We search 9 crystals of space group R-3m that contain nitrogen for a band gap of 3.0 eV, within 0.1 eV, calculating one candidate at a time with LDA in ABINIT 10.8.3. We don't relax the structures in these runs. That step uses r2SCAN, a different method, and happens first.

We start with what we have, the mean atomic mass of every candidate:

```
candidate  mean atomic mass (u)
In3BN4                       51
NaN3                         16
ZrNbN2                       53
TiNbN2                       42
Sc3GaN4                      33
MgGeN2                       31
AlIn3N4                      53
ZrVN2                        43
ZrTiN2                       42
```

Among crystals of space group R-3m that contain nitrogen, a higher mean atomic mass mostly goes with a smaller band gap, judging by earlier results. That guides our choice here.

The first candidate is In3BN4, which gives 0.2 eV. That is too low, so we pick a crystal with a lower mean atomic mass: MgGeN2, at 31 u, which gives 2.3 eV. The result is below the target, so we go for a lower mean atomic mass. With NaN3, at 16 u, we get 3.9 eV. Look at what the three runs give us. Together with the search rule, they say the crystal we want has a mean atomic mass between 16 u and 31 u, with 3.0 eV as the aim. No candidate we have not tried yet lands in that range, so the search stops here. The nearest value belongs to MgGeN2, at 2.3 eV.